## Adjusting the strain along [0001] under uniaxial stress to set the transverse strain of TaNb3N4 (P-6m2)

In this section, the strain along [0001] under uniaxial stress was sought at which the transverse strain of TaNb3N4 (P-6m2) reached -0.25 % to within 0.03 %. The runs were made with PBEsol in Quantum ESPRESSO 7.5. Calculations could be performed at -1.5, -0.75, +0.75 and +1.5 %, and at these settings alone.

At -0.75 %, the first calculation yielded 0.14 %. Because a crystal that is stretched in one direction usually shrinks across it, and the value up to this point was too high, +0.75 % was taken as the next setting. It yielded -0.13 %.

The last two runs, joined by a straight line, pointed to about +1.42 %. The next run was therefore made at +1.5 %, the nearest setting available, and gave -0.26 %. Since the value was within the tolerance, the search concluded, having required three runs in all.